### Tuning the band gap of AlInP2 (P-4m2) by varying the strain along [100] under uniaxial stress

Using ABINIT 10.8.3 with G0W0@LDA, we search for the strain along [100] under uniaxial stress at which the band gap of AlInP2 (P-4m2) equals 2.20 eV within 0.02 eV. The crystal structures had been relaxed with PBEsol before these calculations were carried out. Calculations can only be run at the following settings: -3.6, -2.4, -1.2 and 0 %.

We start at 0 %, which gives 2.29 eV.

At the extreme setting the value is too high. With no setting further out to try, the search has to continue on the opposite side, and -1.2 % is the next candidate. Its result is 2.19 eV.

This result is close enough to the target, so no further runs are needed.